We want to find the biaxial strain in the (001) plane at which Sn6Te2Se3S (C2/m) has a volume per atom of 29.266 Å³, give or take 0.060 Å³. To find it, we run PET-OMat-S calculations in UPET 0.3.1. The available settings are limited to -2.4, -1.2, 0, +1.2 and +2.4 %.

We start at -1.2 % and get 28.645 Å³.

Our current value is too low, and stretching a crystal usually gives it more volume. The search therefore moves to +1.2 %, which gives 29.288 Å³. That is within the tolerance, so the search ends here.